Dependence of the volume per atom of SnSb (rock salt) on strain along [001] under uniaxial stress

At which strain along [001] under uniaxial stress does the volume per atom of SnSb (rock salt) come to 27.40 Å³, within a tolerance of 0.02 Å³? This is established through calculations with LDA using Quantum ESPRESSO. For this purpose, computations are limited to the values -1, -0.5, 0, +0.5 and +1 %.

The first run, at +1 %, gives 27.71 Å³. It is known that stretching a crystal usually gives it more volume. As the value at this stage is too high, the search proceeds to +0.5 %, which gives 27.60 Å³. According to a linear estimate from the last two runs, the target lies at about -0.41 %. The calculation is carried out at -0.5 %, the nearest available setting, and produces 27.39 Å³. This value lies within the tolerance, and the search concludes.

All of the runs are collected below, in the sequence in which they were made.

| strain (%) | volume per atom (Å³) |
|---|---|
| 1 | 27.71 |
| 0.5 | 27.60 |
| -0.5 | 27.39 |